Among 8 films with (11-20) faces that contain antimony, which one comes to a surface energy of 0.62 J/m², within 0.01 J/m²? To find out, LDA calculations are run in SIESTA, one crystal at a time. Earlier calculations give the following values of mean nearest-neighbour distance for the candidates.

| candidate | crystal structure | film | mean nearest-neighbour distance (Å) |
|---|---|---|---|
| ZnSiSb2(11-20) | P3m1 | 8.6 Å | 2.555 |
| VGe2Sb(11-20) | R3m | 3.6 Å | 2.408 |
| CaZn2Sb2(11-20) | P-3m1 | 4.4 Å | 2.709 |
| GaInBiSb(11-20) | R3m | 4.5 Å | 2.686 |
| ZnSnSb2(11-20) | R3m | 8.9 Å | 2.678 |
| InSb(11-20) | wurtzite | 6.9 Å | 2.801 |
| GaInSb2(11-20) | P3m1 | 6.7 Å | 2.676 |
| GeSnSb2(11-20) | R3m | 4.8 Å | 2.805 |

The choice is guided by a trend seen earlier for films with (11-20) faces that contain antimony. Those with a larger mean nearest-neighbour distance mostly show a lower surface energy.

The first candidate is GeSnSb2(11-20), with a surface energy of 0.42 J/m².

Since the value lies below the target, we take ZnSnSb2(11-20), whose mean nearest-neighbour distance is smaller at 2.678 Å. Its result is 0.62 J/m².

The result is within the tolerance. This is the crystal we were searching for.